The search covers 12 crystals that contain calcium, with the aim of finding a Debye temperature of 536.19 K (tolerance 10.00 K). Candidates were calculated one after another with PET-OMAD-S in UPET. The table below lists the mean nearest-neighbour distance of each candidate as known from earlier calculations.

\begin{tabular}{lr}
\hline
candidate & mean nearest-neighbour distance (Å) \\
\hline
Sr2CaSbN (P4/mmm) & 2.696 \\
SrCa3S4 (Pm-3m) & 2.864 \\
SrCa5 (C2/m) & 3.880 \\
CaIr2 (cubic Laves) & 2.798 \\
CaMg2C3N6 (C2/m) & 1.492 \\
SrCa3Te4 (Pm-3m) & 3.189 \\
Ca3Bi2 (P-3m1) & 3.196 \\
CaCu2Si2 (Fmmm) & 2.508 \\
CaMgGe2O6 (R-3) & 1.940 \\
SrCa3Se4 (Pm-3m) & 2.980 \\
SrCa7 (P-6m2) & 3.876 \\
SrCaCu4Si4 (Cmmm) & 2.531 \\
\hline
\end{tabular}

Within crystals that contain calcium, earlier results link a larger mean nearest-neighbour distance to a lower Debye temperature in most cases. The candidates were chosen on this basis. The search starts with Sr2CaSbN, which gives 339.91 K. Since the value falls short of the target, CaMgGe2O6 was taken next because of its smaller mean nearest-neighbour distance of 1.940 Å. The result is 570.69 K. The value lies above the target. CaCu2Si2, whose mean nearest-neighbour distance is larger at 2.508 Å, was calculated next and gives 476.59 K. The search was stopped after three runs. According to the results so far and the rule used to select candidates, the sought crystal should have a mean nearest-neighbour distance in the range 1.940 Å to 2.508 Å. No untried candidate lies in this range, and the closest value obtained was 570.69 K, for CaMgGe2O6.